Among 10 crystals of space group P-6m2 that contain nitrogen, one with an elastic constant C11 of 523.06 GPa, within 10.00 GPa, is sought. Calculations use PET-OMAD-S in UPET, one candidate per run. For each candidate, the volume per atom is available from earlier calculations. The values are as follows.

| candidate | volume per atom (Å³) |
|---|---|
| Ti2IN | 14.9 |
| Sc2CuSnN4 | 13.1 |
| ZrTaN2 | 11.0 |
| HfTaN2 | 10.9 |
| VMo3N4 | 9.5 |
| TaW2N3 | 10.3 |
| HfTiN2 | 10.3 |
| TiTaN2 | 10.1 |
| Zr3HfN4 | 11.6 |
| TiNb2N3 | 10.3 |

The choice is guided by earlier results for crystals of space group P-6m2 that contain nitrogen: where the volume per atom is larger, the elastic constant C11 is mostly lower.

The search starts with TiNb2N3: elastic constant C11 is 507.50 GPa.

To raise the value, TiTaN2 (volume per atom 10.1 Å³, so smaller) is tried: 517.09 GPa.

The target is met within the tolerance, and this crystal ends the search.